### Screening of crystals of space group R3m for refractive index

The task is to identify which of 12 crystals of space group R3m has a refractive index of 2.101, within 0.040. The refractive index is calculated for one candidate at a time with PBE in VASP. Earlier calculations provide the minimum direct gap for each candidate. These values are given in the following table.

```
candidate  minimum direct gap (eV)
NaScPBr                      2.220
LaScSb2O6                    3.542
MgSe                         2.545
ZnS                          2.030
Tl3SbO3                      1.785
MgAlInO4                     2.684
Al2AsP                       2.105
CaTiO3                       3.099
Mg2SeS                       2.636
NaLiBrCl                     4.489
CaBi2O4                      2.151
NaCNO                        4.594
```

Previous results for crystals of space group R3m suggest that a larger minimum direct gap is mostly accompanied by a lower refractive index. The next candidate is chosen on this basis.

The initial candidate is MgSe, which gives 2.155. Since the result exceeds the target, the next candidate should have a larger minimum direct gap. This is MgAlInO4 (2.684 eV), which gives 1.908. With the result too low, a candidate with a smaller minimum direct gap is selected, namely Mg2SeS at 2.636 eV. It yields 2.085. This crystal meets the target of 2.101 within the tolerance and is the one sought.